Calculations with Tersoff in LAMMPS are used to determine the biaxial strain in the (0001) plane at which Ge (P6_3/mmc) attains an in-plane stress of -3.9 GPa, to within 0.4 GPa. It should be kept in mind that the available settings are restricted to -2, -1, +1 and +2 %, and no calculation can be performed between or beyond them.

Starting at +1 %, one obtains 1.8 GPa. It is known that more stretching needs more tensile stress. With the current value too high, this fixes the side on which the search must continue, and the run with -1 % returned -1.9 GPa.

On a linear estimate based on the last two runs the target lies at roughly -2.1 %. Of the settings available, -2 % comes closest, and there the result is -3.9 GPa. With this value inside the tolerance, the search comes to an end.